**Which of the crystals of three elements reaches a chosen density**

Using SevenNet-0 in SevenNet, we calculate the density of 14 crystals of three elements one after the other until one reaches 6.2 g/cm³ within 0.2 g/cm³. Each candidate comes with a known mean atomic mass, listed here.

```
candidate         structure  mean atomic mass (u)
CdGeSe2              P4/mmm                  85.7
Al2CuO4              spinel                  25.9
NdGaO3     cubic perovskite                  52.4
LaClO                P4/nmm                  63.5
YAuS2                  R-3m                  87.5
ZrSiS4             I4_1/amd                  41.3
TiIn3O6                  R3                  48.8
VWC2                  P-6m2                  64.7
ScInO3                  R32                  41.6
Ti3AlB                Pm-3m                  36.3
Sc4InN5                Immm                  36.5
Ba3Zr2O7             I4/mmm                  58.9
Ca2In2O5               Ima2                  43.3
Zr2TaC             P6_3/mmc                  93.9
```

Earlier results for crystals of three elements show that those with a higher mean atomic mass mostly have a higher density. This guides the choice of candidates.

1. For Sc4InN5, our first candidate, the calculation yields 5.2 g/cm³.
2. We are below the target and move to TiIn3O6, whose mean atomic mass of 48.8 u is higher. This gives 6.4 g/cm³.

The crystal therefore satisfies the condition, and the search stops here.